The task is to find, among 13 crystals that contain germanium, a crystal with a minimum direct gap of 4.484 eV, to within 0.200 eV. Each candidate is calculated separately with r2SCAN in the unnamed code. The geometries used here come from earlier relaxations with PBEsol. For guidance we use the mean atomic mass, which is known for all candidates:

```
candidate              mean atomic mass (u)
Si2Ge (Imma)                           42.9
SiGe3 (C2/m)                           61.5
GeSn4Te2S3 (R3m)                       89.9
ZrSiGe2O8 (Cmm2)                       32.7
HfGeO4 (I4_1/a)                        52.5
SiGe (C2/c)                            50.4
Hf4SiGeSn2O16 (P-4m2)                  54.5
Zr2Hf4SiGeO16 (P-4m2)                  52.2
Li4Cd2SiGeO8 (Pm)                      30.1
Si4Ge7Sn (Cm)                          61.6
TiGeTeO2 (I4mm)                        56.0
MgCoGeO4 (Imma)                        31.4
Ge2CO6 (C2)                            28.1
```

Earlier results for crystals that contain germanium suggest a rule. Those with a higher mean atomic mass mostly show a smaller minimum direct gap, and this steers the choice.

The first candidate is Si4Ge7Sn. Its minimum direct gap comes out as 0.267 eV.

Since the value is below the target, the next choice is Li4Cd2SiGeO8, whose mean atomic mass is lower at 30.1 u. The result is 3.513 eV.

The result falls short of the target. We pick a crystal with a lower mean atomic mass, Ge2CO6 at 28.1 u, and obtain 4.501 eV.

This is the crystal the search was looking for.